A wanted elastic constant C11 among crystals of four elements

We look for an elastic constant C11 of 83.28 GPa, within 5.00 GPa, among 10 crystals of four elements. Each candidate is calculated in turn with CHGNet 0.3.0+D3(BJ) in the chgnet package. The mean nearest-neighbour distance of each candidate is known from earlier calculations:

| candidate | structure | mean nearest-neighbour distance (Å) |
|---|---|---|
| Sc3Al3WO12 | R3 | 1.9210 |
| CsKMnF4 | I4mm | 2.3326 |
| ZnHgSeS | P3m1 | 2.4243 |
| KMnTlF4 | I4mm | 2.2597 |
| ZnCdSeS | P3m1 | 2.4077 |
| Sc3In3WO12 | R3 | 2.0251 |
| RbKMnF4 | I4mm | 2.2827 |
| MgZnSeS | P3m1 | 2.3818 |
| Li2TaSbO6 | R3 | 1.9844 |
| Li2TaAsO6 | R3 | 1.9071 |

Earlier results for crystals of four elements show that those with a larger mean nearest-neighbour distance mostly have a lower elastic constant C11. This guides the choice of the next candidate.

We start with Li2TaAsO6. Its elastic constant C11 comes out as 207.42 GPa. Too high, so a larger mean nearest-neighbour distance is wanted next. RbKMnF4, with 2.2827 Å, gives 86.95 GPa. After two runs, RbKMnF4 meets the target of 83.28 GPa with 86.95 GPa.